In this section I look among 8 crystals of space group Pm that contain antimony for one whose maximum zone-centre phonon frequency without LO shift is 231.17 cm⁻¹, to within 4.00 cm⁻¹. Each candidate was calculated in turn with PET-OMat-S, using UPET 0.3.1.

To guide the search, I use the mean atomic mass, which is known for all candidates and given below.

```
candidate	mean atomic mass (u)
Y4AlGaSb6	99
Al2GaSb2As	74
NiCu3Sb3As5	82
Si5GeSb8	85
Al8SbAs7	54
Al2Ni4BiSb	77
Sb2Te2Se	116
Ga4SbAs2P	73
```

My choice is guided by earlier results for crystals of space group Pm that contain antimony, in which those with a higher mean atomic mass mostly show a lower maximum zone-centre phonon frequency without LO shift. A first calculation, for Si5GeSb8, gives 326.17 cm⁻¹. The result is above the target. Moving to a higher mean atomic mass, I took Sb2Te2Se, at 116 u, which gives 180.20 cm⁻¹. A straight line through the last two results puts the target at a mean atomic mass of about 105 u. Of the remaining candidates, Y4AlGaSb6 comes nearest, at 99 u, and it gives 301.51 cm⁻¹. In all, I made three runs in this search. On the evidence of those runs and of the rule by which candidates were chosen, the crystal I was seeking should have a mean atomic mass between 99 u and 116 u, but no candidate left untried lies in that interval. The closest value among my results was 180.20 cm⁻¹, obtained for Sb2Te2Se.